## Using strain along [001] under uniaxial stress to steer IrSi2 (fluorite) toward a chosen transverse strain

The aim is to find the strain along [001] under uniaxial stress at which IrSi2 (fluorite) has a transverse strain of 1.15 %, to within 0.10 %. The runs use PET-OMAD-S in UPET. The settings available for the runs are -2.4, -1.2, +1.2 and +2.4 %, and no others.

We start at +2.4 % and get -1.01 %. Our value is too low, and a crystal that is stretched in one direction usually shrinks across it. The search therefore moves to -1.2 %, where we get 0.55 %. From the last two runs, a linear estimate points to -2.6 %. Rounding to the nearest available setting, we run at -2.4 % and obtain 1.11 %. With 1.11 % at -2.4 %, the target is met. In total we needed three runs.